### How the minimum direct gap of SiGeO4 (Cmmm) depends on biaxial strain in the (001) plane

The target is a minimum direct gap of 2.81 eV for SiGeO4 (Cmmm), within 0.02 eV. I varied the biaxial strain in the (001) plane and calculated each setting with PBE in FLEUR MaX-R8.1. I can only run it at -1.5, -0.75, 0, +0.75 and +1.5 %.

At +1.5 %, the first result is 2.46 eV. Since the first run already used a setting at the end of the range, there was nowhere to go but back. Its value had been too low. I moved to 0 %. That run gives 2.62 eV. A straight line through the last two runs reaches the target at about -1.78 %. The nearest available setting is -1.5 %, which gives 2.81 eV. That is within the tolerance, so the search stops here.